Out of 17 crystals of space group C2/m, the goal is one with a formation energy of -2.45 eV/atom, within 0.10 eV/atom. Candidates are calculated one after another with PBE in VASP 6.6.1. Previous calculations have already provided the mean nearest-neighbour distance of all candidates, as shown here:

| candidate | mean nearest-neighbour distance (Å) |
|---|---|
| Li2CS3 | 1.9941 |
| TiV2WSe8 | 2.5116 |
| Ni3Pt2 | 2.5812 |
| HfTaC2 | 2.2559 |
| Ge4Sn3Te7 | 3.0344 |
| Nb3Mo4 | 2.7576 |
| Sc4BN5 | 2.0815 |
| Ge3Sn | 2.5427 |
| Mg4SiSnO8 | 1.9145 |
| Sr2HfTiO6 | 2.1088 |
| Zr4V4ReW3 | 2.7827 |
| NbW2Si6 | 2.6429 |
| AlIn2Cu3O6 | 1.9200 |
| Fe3CoPt4 | 2.6745 |
| ZrTiO4 | 1.9812 |
| LaYCu2O4 | 1.9580 |
| PdPtTe4 | 2.7234 |

For crystals of space group C2/m, previous results suggest that the mean nearest-neighbour distance and the formation energy tend to rise together. So a candidate with a larger mean nearest-neighbour distance is likely to have a higher formation energy as well.

The calculation for AlIn2Cu3O6, the first candidate, gives -1.40 eV/atom.

That is too high, so the next candidate should have a smaller mean nearest-neighbour distance: Mg4SiSnO8, with 1.9145 Å. It gives -2.46 eV/atom.

So this crystal is the one, found after two runs.